**Strain along [010] under uniaxial stress as a control on the density of Fe4Co (Fmmm)**

The aim here is to find the strain along [010] under uniaxial stress at which Fe4Co (Fmmm) attains a density of 8.170 g/cm³, to within 0.007 g/cm³. The density is computed with PBE in VASP. No settings other than -2, -1, 0, +1 and +2 % were considered in the runs.

Starting at -1 %, the result is 8.202 g/cm³. The current value is too high, and the physics offers a clear guide here: stretching a crystal usually lowers its density. Following this, the search turns to 0 %, where the value is 8.166 g/cm³. This meets the target of 8.170 g/cm³ within the tolerance, which concludes the search after two runs. An interpolation between the runs places the exact value of 8.170 g/cm³ near -0.11 %.